Locating the biaxial strain in the (010) plane at which ScAlO3 (Pnma) attains a prescribed mean nearest-neighbour distance

The question here is at which biaxial strain in the (010) plane the mean nearest-neighbour distance of ScAlO3 (Pnma) reaches 1.936 Å, within 0.001 Å, and calculations with PBEsol in VASP 6.6.1 are used to answer it. The search is confined to the settings -1.5, -0.75, 0, +0.75 and +1.5 %, since these are the only ones at which a run can be made.

We begin at -0.75 %, where the calculation gives 1.920 Å. It is known that stretching a crystal usually moves its atoms apart. With the current value too low, this fixes the side on which the search must continue, and the run with +0.75 % returned 1.932 Å.

A straight line through the last two runs reaches the target at about +1.25 %. The nearest available setting is +1.5 %, which gives 1.936 Å. This lies within the tolerance, and the search ends here.

For reference, the table below lists every run discussed so far, arranged in the sequence in which each was made.

| strain (%) | mean nearest-neighbour distance (Å) |
|---|---|
| -0.75 | 1.920 |
| 0.75 | 1.932 |
| 1.5 | 1.936 |